I look among 16 crystals of two elements for one with a maximum zone-centre phonon frequency without LO shift of 323.44 cm⁻¹, within 20.00 cm⁻¹. Each candidate is calculated separately with PET-MAD-S 1.6 in UPET.

Earlier calculations give the mean nearest-neighbour distance for each candidate, as listed here.

| candidate | structure | mean nearest-neighbour distance (Å) |
|---|---|---|
| Li3Al | I4/mmm | 2.85 |
| HfZn2 | cubic Laves | 2.71 |
| InSb | wurtzite | 2.83 |
| In2Cu | CdI2 type | 2.69 |
| TiNb3 | P4/mmm | 2.85 |
| MoN | NiAs type | 2.17 |
| Rh9Mo | P-6m2 | 2.68 |
| Nb7Mo | I4/mmm | 2.84 |
| Cu2Se | Pn-3m | 2.24 |
| AlNi | CsCl type | 2.48 |
| MgSn3 | P6_3/mmc | 3.24 |
| NbN | NiAs type | 2.21 |
| In2S3 | C2/m | 2.49 |
| Si5Ge7 | Pm | 2.39 |
| ScTe | rock salt | 2.94 |
| LuAu | CsCl type | 3.03 |

For crystals of two elements, a larger mean nearest-neighbour distance has mostly gone with a lower maximum zone-centre phonon frequency without LO shift in earlier results, and this guides my choice.

1. The first candidate is MoN, and its maximum zone-centre phonon frequency without LO shift comes out as 634.64 cm⁻¹.
2. The result is above the target. I therefore choose HfZn2, with a larger mean nearest-neighbour distance of 2.71 Å, and get 279.43 cm⁻¹.
3. The last two results, joined by a straight line, point to a mean nearest-neighbour distance of about 2.64 Å. I pick Rh9Mo, the nearest remaining candidate with 2.68 Å, which gives 244.55 cm⁻¹.
4. Against the rule of thumb, Rh9Mo takes me further from the target. The mean nearest-neighbour distance alone does not decide the result, and I go on. I need a higher value, so I go to a crystal with a smaller mean nearest-neighbour distance. For AlNi, with 2.48 Å, I get 303.44 cm⁻¹.

This is the crystal I was after, which ends the search.